This section identifies which of 10 crystals that contain molybdenum has a shear modulus of 91 GPa, within 2 GPa. The shear modulus is calculated for one candidate at a time with SevenNet-0 in SevenNet.

Earlier calculations give the volume per atom of each candidate, as listed in the following table.

| candidate | volume per atom (Å³) |
|---|---|
| Nb3MoN4 (P-6m2) | 10.8 |
| HfMoCN (I-4m2) | 11.3 |
| NbMo2 (CdI2 type) | 16.7 |
| VMo2Si5Ge (Cm) | 13.7 |
| Ta2WMo (Immm) | 17.0 |
| MoSnPbO6 (P312) | 15.1 |
| TaWMoAs3 (P3m1) | 16.8 |
| NbMo2 (Fmmm) | 16.7 |
| HfTi2MoN4 (P4mm) | 10.3 |
| HfMoN2 (Pmm2) | 10.9 |

For crystals that contain molybdenum, previous results show a lower shear modulus in most cases where the volume per atom is larger. This relation directs the search. The initial calculation, for Ta2WMo, yields 43 GPa. A result below the target calls for a crystal with a smaller volume per atom. The next candidate, HfMoCN (11.3 Å³), gives 90 GPa. With its result inside the tolerance, this crystal is the one sought, and no further candidates are examined.